Screening crystals that contain titanium for a target formation energy

The aim is to find which of 10 crystals that contain titanium has a formation energy of -0.875 eV/atom, within 0.050 eV/atom. The formation energy is calculated with PBE in VASP, one candidate at a time.

The table below gives the volume per atom of each candidate, taken from earlier calculations.

```
candidate             volume per atom (Å³)
Ti2RuMo (P2/m)                        15.3
HfTiGe2 (Pmmn)                        17.6
HfTi2N3 (C2/m)                        10.4
TiMoC (R3m)                           12.8
TiTa2Nb2N5 (C2/m)                     10.6
HfTi2V2Si3 (Pmmm)                     15.0
TiTa2Nb2Ru5 (P4/mmm)                  15.7
BaTiH2S2 (Pmm2)                       15.5
YTi2Al3O9 (Cmmm)                      10.0
TiCrN (Cmmm)                          11.0
```

In earlier results for crystals that contain titanium, candidates with a larger volume per atom have mostly had a higher formation energy. This is used here to narrow the choice. For Ti2RuMo, the first candidate, the result is -0.259 eV/atom. The result lies above the target, so the next choice is TiMoC, with a smaller volume per atom of 12.8 Å³. This gives -0.444 eV/atom. To bring the value down toward the target, we move to a smaller volume per atom with TiCrN, whose volume per atom is 11.0 Å³. Its result is -0.866 eV/atom. Its result matches the target of -0.875 eV/atom within the tolerance, so the search stops after three runs with this crystal.